Using r2SCAN in GPAW 26.7.0, I searched for the pressure at which SrCaSn2O6 (Fm-3m) has a minimum direct gap of 3.12 eV, with a tolerance of 0.03 eV. For this part of the report, the only settings that could be modelled were 0, 2.5, 5 and 7.5 GPa.

At 0 GPa, the first calculation gives 2.53 eV.

The first run used the setting at one end of the available range, and the value it gave was too low. This meant that only the settings on one side of it were left to try, so the next run used 2.5 GPa, which gave 2.73 eV.

The last two runs, joined by a straight line, point to about 7.4 GPa. At 7.5 GPa, the closest setting to that, the value is 3.11 eV.

Since this is within the tolerance, the search stopped at this point, having taken three runs.